The goal is to find which of 12 crystals that contain oxygen has a band gap of 1.40 eV, within 0.20 eV. The band gap is calculated with LDA in Quantum ESPRESSO, one candidate at a time. A relaxation with r2SCAN+D3(BJ) was done first. The calculations here use the resulting structures. The mean atomic mass does not need to be calculated. The table lists it for every candidate.

```
candidate  structure  mean atomic mass (u)
AuO2F6           P-1                 38.11
ScHO2         P2_1/m                 19.49
NbCl3O       P-42_1m                 43.05
ZrMo2O8         C2/m                 37.37
Ag2TeO3         Pma2                 65.22
ScHO2           Pnma                 19.49
HgO             Pnma                108.29
ScHO2       P6_3/mmc                 19.49
CdH2O2         P-3m1                 29.28
Hg2SO4          P2/c                 71.03
ZnGa2SiO6      P-6m2                 32.89
Ag2C2SN2O         Pm                 39.48
```

Among crystals that contain oxygen, a higher mean atomic mass mostly goes with a smaller band gap. This is known from earlier results. It helps us choose the next candidate.

The first candidate is AuO2F6. Its band gap comes out as 0.00 eV.

This result is too low. So the next candidate should have a lower mean atomic mass. I chose ScHO2 (P2_1/m), with a mean atomic mass of 19.49 u. It gives 3.94 eV.

I drew a straight line through the last two results. It meets the target at a mean atomic mass of roughly 31.49 u. ZnGa2SiO6 is nearest to this, with 32.89 u, and gives 0.00 eV.

From the last two results, a straight line points to a mean atomic mass near 28.13 u. Among those left, CdH2O2 has the closest value, 29.28 u. The calculation gives 1.54 eV.

The target is met by CdH2O2, with 1.54 eV. It took four runs to get there.